### Selecting a crystal by transverse speed of sound among crystals of space group I4/mmm

Among 12 crystals of space group I4/mmm, a crystal with a transverse speed of sound of 1.5 km/s, within 0.1 km/s, is sought. Each transverse speed of sound comes from a MACE-MPA-0 calculation in MACE, done one candidate after another. From earlier calculations, the volume per atom is known for every candidate:

| candidate | volume per atom (Å³) |
|---|---|
| ThAl8Fe4 | 15.015 |
| Na2SnBi5 | 30.091 |
| Zr2HfCN2 | 12.255 |
| In3Te2S | 29.031 |
| Fe4Ni4Ir | 11.926 |
| Ni3Cu4 | 11.522 |
| Y2InPb5 | 28.524 |
| Hf2MoN3 | 11.331 |
| Al2Fe | 12.433 |
| Ti2Nb2CN3 | 10.278 |
| GaPb2 | 27.636 |
| LiAl3 | 16.276 |

For crystals of space group I4/mmm, earlier results indicate that the transverse speed of sound is mostly lower where the volume per atom is larger, which informs the choice of candidate. For the first candidate, Zr2HfCN2, the result is 4.3 km/s. Since the result is too high, In3Te2S is chosen for its larger volume per atom (29.031 Å³). It gives 1.5 km/s. Here the result falls within the tolerance, identifying this crystal as the one looked for.